Which biaxial strain in the (0001) plane gives NaBiS2 (R-3m) the wanted density

I looked for the biaxial strain in the (0001) plane that brings the density of NaBiS2 (R-3m) to 5.083 g/cm³, within 0.006 g/cm³, using PBE in GPAW and trying one setting after another. I should add that I can only run the calculations at -1.5, -1, -0.5 and 0 % and at nothing in between.

At 0 %, the first calculation came out at 5.035 g/cm³.

Since the value was too low and stretching a crystal usually lowers its density, the sensible next step was -1 %. It gave 5.096 g/cm³.

Because the target falls between the values at -1 % and 0 %, the obvious next setting was -0.5 %, which gave 5.065 g/cm³.

The search ended without a match. The target of 5.083 g/cm³ lies between the results for the neighbouring settings -1 % and -0.5 %, but neither comes within the tolerance. -1 % is the closer one, giving 5.096 g/cm³. Interpolating linearly between the two, the target would be reached at about -0.79 %.